### How the pressure is chosen to give GaBN2 (P-62m) a wanted density

Here it is shown how the pressure can be found at which the density of GaBN2 (P-62m) equals 4.123 g/cm³ to within 0.010 g/cm³. Each run is a calculation with rev-vdW-DF2 in Quantum ESPRESSO. For this question, the settings at which runs can be carried out are 0, 0.5, 1 and 2 GPa, and no others.

To begin with, a calculation is made at 0 GPa. It gives 3.902 g/cm³. So far the result is too low. It is known that pressure raises the density. Accordingly, 0.5 GPa is tried next, and 3.965 g/cm³ is obtained.

A straight line through the last two runs reaches the target at about 1.75 GPa. The nearest setting available is 2 GPa, where 4.119 g/cm³ is obtained. This is within the tolerance, so the search is complete.